We have 9 crystals that contain nitrogen. We look for one with a bulk modulus of 253.0 GPa, within 6.0 GPa. Each candidate is calculated separately with BEEF-vdW, using VASP 6.6.1. We already know the formation energy of every candidate from earlier calculations. The values are as follows.

```
candidate,structure,formation energy (eV/atom)
TiCr3N4,Pm-3m,-0.702
MgSn3C4N8,R-3m,-0.044
MgZn3C4N8,R-3m,-0.191
Ti4C3N,Pm-3m,-1.106
Ti3CrN4,Pm-3m,-1.352
Zn3GaN4,P-43m,0.378
Hf3CdN4,Pm-3m,-1.105
MgHf3N4,Pm-3m,-1.606
Hf3CuN4,Pm-3m,-1.217
```

Among crystals that contain nitrogen, a higher formation energy mostly goes with a lower bulk modulus. This is known from earlier results, and it guides our choice. We start with Hf3CdN4. The result is 233.2 GPa. The value falls short of the target. Next is Hf3CuN4, with a lower formation energy, namely -1.217 eV/atom. The calculation gives 248.0 GPa. The search ends here, since this crystal is the one we looked for.